We determine, with rSCAN calculations in GPAW, the biaxial strain in the (110) plane that brings the volume per atom of LiCl (rock salt) to 17.29 Å³ within 0.03 Å³. Calculations are available only at 0, +0.8, +1.6 and +2.4 %.

At 0 %, the first run yields 16.69 Å³. The value so far is too low. Since stretching a crystal usually gives it more volume, the next setting is +0.8 %, which gives 16.89 Å³. A straight line through the two latest runs meets the target at roughly +2.40 %. The next run is therefore at +2.4 %, the nearest available setting, giving 17.30 Å³. The result lies within the tolerance, so the search stops here.